For ScPb2PS6 (Fm-3m), the aim is to find the pressure at which the density of states near the Fermi level comes to 0.413 states/eV per atom within 0.004 states/eV per atom. Calculations with PBEsol, carried out in Quantum ESPRESSO, settle the matter. The calculations, however, can be carried out only at the settings 0, 2, 4 and 8 GPa, and the answer must therefore be sought among these values.

At 8 GPa, the starting point, the result is 0.381 states/eV per atom. Since the first run used a boundary setting and fell short of the target, there was no choice about the direction in which to proceed. The following run, with 2 GPa, gave 0.434 states/eV per atom. A linear estimate from the last two results places the target at about 4.4 GPa, so the next run is made at 4 GPa, the closest setting available, and gives 0.412 states/eV per atom. That is close enough to 0.413 states/eV per atom, so no further run is needed.